This section looks for one among 11 crystals of three elements with an elastic constant C12 of 86 GPa, within 5 GPa. Candidates are calculated one at a time with PET-OMAD-S in UPET.

Below, the volume per atom of each candidate is given. All values stem from earlier calculations.

| candidate | volume per atom (Å³) |
|---|---|
| Zr2HfC3 (I4/mmm) | 12.569 |
| TlCuSe2 (I-42d) | 25.087 |
| Al4Sb3As (I-42m) | 27.430 |
| KBrO3 (R3m) | 16.812 |
| ZnHgS2 (P4/mmm) | 18.169 |
| NbGaC2 (P3m1) | 13.359 |
| Al2Cu4Pt (R3m) | 13.126 |
| NbPbO3 (cubic perovskite) | 13.233 |
| Ga2InSb3 (P3m1) | 30.524 |
| ZrPtSi (half-Heusler) | 18.679 |
| In5Sb2P3 (I-4m2) | 28.813 |

Earlier results for crystals of three elements show that those with a larger volume per atom mostly have a lower elastic constant C12. This guides the choice.

KBrO3 is the first candidate. Its elastic constant C12 is 14 GPa. This falls short of the target. The next crystal, Zr2HfC3, has a smaller volume per atom of 12.569 Å³. Its result is 176 GPa. By a linear estimate, the target needs a volume per atom of about 14.926 Å³. Among the remaining crystals, NbGaC2 is closest (13.359 Å³). It gives 142 GPa. No crystal met the target. The search rule and the computed values together suggest a volume per atom of 13.359 Å³ to 16.812 Å³. Every untried candidate lies outside this range. In total, three runs were made. The closest result was 142 GPa, obtained for NbGaC2.